## Screening films with (110) faces by their electron affinity

Among 13 films with (110) faces, one is sought whose electron affinity is 4.0 eV within 0.1 eV. Calculations with PBEsol in GPAW 26.7.0 are run on one candidate after another. Here is the band gap of each candidate, from earlier calculations.

```json
[
  {"candidate": "InCuTe2(110)", "crystal structure": "I-42d", "film": "8.7 Å", "band gap (eV)": 0.783},
  {"candidate": "ScAlN2(110)", "crystal structure": "P4/mmm", "film": "4.3 Å", "band gap (eV)": 1.085},
  {"candidate": "SrTe(110)", "crystal structure": "rock salt", "film": "9.4 Å", "band gap (eV)": 1.650},
  {"candidate": "Si3SeO5(110)", "crystal structure": "–", "film": "11 Å, Se at the surface", "band gap (eV)": 2.509},
  {"candidate": "BaS(110)", "crystal structure": "rock salt", "film": "15.7 Å", "band gap (eV)": 1.571},
  {"candidate": "AlAs(110)", "crystal structure": "–", "film": "14 Å, As at the surface", "band gap (eV)": 0.739},
  {"candidate": "SrO(110)", "crystal structure": "rock salt", "film": "3.6 Å", "band gap (eV)": 1.935},
  {"candidate": "LiAsSe2(110)", "crystal structure": "C2/m", "film": "16.3 Å", "band gap (eV)": 0.251},
  {"candidate": "Cd3SeS2(110)", "crystal structure": "Cmc2_1", "film": "18.8 Å", "band gap (eV)": 1.295},
  {"candidate": "Rb4HCl3(110)", "crystal structure": "P4/mmm", "film": "16.2 Å", "band gap (eV)": 2.972},
  {"candidate": "MgZnSe2(110)", "crystal structure": "I-42d", "film": "4.1 Å", "band gap (eV)": 2.735},
  {"candidate": "Ba2CaMoO6(110)", "crystal structure": "Fm-3m", "film": "5.9 Å", "band gap (eV)": 2.540},
  {"candidate": "MgZnO2(110)", "crystal structure": "P4/mmm", "film": "8.5 Å", "band gap (eV)": 1.266}
]
```

Earlier results for films with (110) faces show that those with a larger band gap mostly have a smaller electron affinity. We use this to choose the next candidate.

The first candidate is SrTe(110). Its electron affinity comes out at 2.6 eV. Since the result is too low, we turn to InCuTe2(110), which has a smaller band gap (0.783 eV). It gives 3.9 eV. This is the one. No further candidates are needed.